Among 11 crystals of space group Pmm2, we look for a transverse speed of sound of 1.563 km/s, with a tolerance of 0.080 km/s. The transverse speed of sound is calculated with SevenNet-l3i5 in SevenNet, one crystal after another.

The mean nearest-neighbour distance of each candidate is known from previous calculations and is given in the table.

```
candidate,mean nearest-neighbour distance (Å)
LuYZrTa,3.102
HfTi2Pb3O9,2.034
TiSnPb2O6,2.071
Al3InSb2As2,2.597
InCdAg2,2.966
Al3BSb2As2,2.443
ZnHgTeSe,2.618
Al3BAs2P2,2.274
Si7C,2.151
HfTiW2Si4,2.589
ZrTiW2Si4,2.594
```

The choice is guided by a trend seen in earlier results for crystals of space group Pmm2: a larger mean nearest-neighbour distance mostly means a lower transverse speed of sound.

1. First we calculate Al3BSb2As2 and obtain 2.462 km/s.
2. This is too high, so we go to a crystal with a larger mean nearest-neighbour distance: ZnHgTeSe, whose mean nearest-neighbour distance is 2.618 Å. It gives 1.512 km/s.

This crystal meets the target of 1.563 km/s, so the search stops after two runs.